**Finding the biaxial strain in the (10-10) plane that gives Ti3Al2Mo3C4 (P3m1) a chosen strain normal to the plane**

We want the biaxial strain in the (10-10) plane that brings the strain normal to the plane of Ti3Al2Mo3C4 (P3m1) to -0.605 %, to within 0.100 %. Calculations with PET-OMat-S in UPET 0.3.1 are used to find it. Calculations are available only at the following settings: -2, -1, +1 and +2 %.

At +2 %, the first calculation gives -1.302 %. The next run uses -1 %. It was chosen because the value so far is too low and because a crystal that is stretched in a plane usually gets thinner across it. The result is 0.672 %. A straight line through the last two runs reaches the target at about +0.9 %. The nearest setting available is +1 %, which gives -0.661 %. The result is within the tolerance, which ends the search.